### Selecting from crystals that contain antimony by effective electron mass

Among 8 crystals that contain antimony, the aim is to find a crystal with an effective electron mass of 0.224 mₑ, within 0.008 mₑ. Each candidate is calculated in turn, using r2SCAN in VASP. The structures used here were relaxed beforehand with PBE+D3(BJ), a separate method from the one used for the properties.

As a starting point, the workflow draws on earlier calculations of the band gap, listed here for every candidate.

```json
[
  {"candidate": "Sb2SeSI2", "structure": "P2_1/m", "band gap (eV)": 1.630},
  {"candidate": "Bi2Sb2TeSe2S3", "structure": "Cm", "band gap (eV)": 0.627},
  {"candidate": "Bi2Sb2Se3S3", "structure": "Cm", "band gap (eV)": 0.653},
  {"candidate": "Sb4Se3S3", "structure": "Pmn2_1", "band gap (eV)": 1.080},
  {"candidate": "Bi2Sb2Te2SeS3", "structure": "Cm", "band gap (eV)": 0.497},
  {"candidate": "SbSeS", "structure": "C2/m", "band gap (eV)": 0.851},
  {"candidate": "SbAsSe3", "structure": "R3m", "band gap (eV)": 0.359},
  {"candidate": "BiSbS3", "structure": "P2_1/m", "band gap (eV)": 0.692}
]
```

For crystals that contain antimony, a larger band gap has mostly been found together with a larger effective electron mass in earlier results. The search uses this to decide which candidate to calculate next.

For SbSeS, the first crystal calculated, the effective electron mass is 0.261 mₑ. Since the result lies above the target, a crystal with a smaller band gap is taken next: BiSbS3, at 0.692 eV, which gives 0.222 mₑ. Since the result lies within the tolerance around the target of 0.224 mₑ, this crystal is the one sought, and the search is complete.